A minimum direct gap target and a screen of crystals that contain tin

To find a crystal among 10 crystals that contain tin with a minimum direct gap of 1.160 eV (within 0.090 eV), I calculated candidates one at a time using PW91 in VASP 6.6.1. Before these runs, all structures were relaxed with PBEsol.

The table lists the known mean atomic mass for each candidate.

| candidate | structure | mean atomic mass (u) |
|---|---|---|
| SnSiO4 | C2/m | 35.13 |
| Hf3SnO8 | Amm2 | 65.18 |
| Zr2CoAuSn2 | R3m | 112.63 |
| Hf3SnPb2O9 | P4/mmm | 80.84 |
| SnSiO4 | P2 | 35.13 |
| GeSnO4 | P2_1/c | 42.56 |
| Si2SnO6 | C222 | 30.10 |
| SnSiO4 | P-42_1m | 35.13 |
| Zr2AuRhSn2 | R3m | 119.96 |
| Sn3N4 | P31c | 58.88 |

To pick the next candidate, it helps that earlier results for crystals that contain tin show the minimum direct gap mostly falling as the mean atomic mass rises: a higher mean atomic mass tends to mean a smaller minimum direct gap. Starting with SnSiO4 (P-42_1m), the result is 2.113 eV. That is too high, so a crystal with a higher mean atomic mass comes next: Hf3SnO8, whose mean atomic mass is 65.18 u. It gives 3.135 eV. Against expectation, Hf3SnO8 lands further from the target, which shows that mean atomic mass isn't the only factor. Since the result is above the target, I picked Zr2AuRhSn2, with a higher mean atomic mass of 119.96 u, and got 1.149 eV. With that, the search is over, since this crystal meets the target within tolerance.